Screening crystals of space group R-3m that contain oxygen for band gap

Problem: find one of 11 crystals of space group R-3m that contain oxygen with a band gap of 3.474 eV, allowing 0.200 eV. Calculations use r2SCAN in GPAW 26.7.0, one candidate at a time. The table lists the formation energy of every candidate, taken from earlier calculations.

```
candidate   formation energy (eV/atom)
CuAuO2                          0.0067
Sr3Ta2O8                       -3.2017
CoCuO2                         -1.0794
Cs2O                           -1.1088
Y4Ti3SnO14                     -3.4506
Sr3Nb2O8                       -3.1700
SnSiO4                         -2.1173
HfSnO4                         -2.6520
K2SrC2O6                       -2.1626
Sc3Zn2AlO8                     -3.0701
Sr3V2O8                        -3.1017
```

For crystals of space group R-3m that contain oxygen, earlier results indicate that the band gap is mostly smaller where the formation energy is higher. The choice of candidates follows this trend.

A first calculation, for Sr3Ta2O8, yields a band gap of 4.865 eV.

This result is too high. A crystal with a higher formation energy is tried next. That is K2SrC2O6, with a formation energy of -2.1626 eV/atom. It gives 4.504 eV.

The value exceeds the target, so the choice moves to a higher formation energy. CoCuO2 (-1.0794 eV/atom) gives 1.013 eV.

Drawing a straight line through the last two points gives a target formation energy of about -1.8430 eV/atom. The candidate closest to this is SnSiO4, with -2.1173 eV/atom. It yields 3.585 eV.

This crystal is the one sought, and the search ends.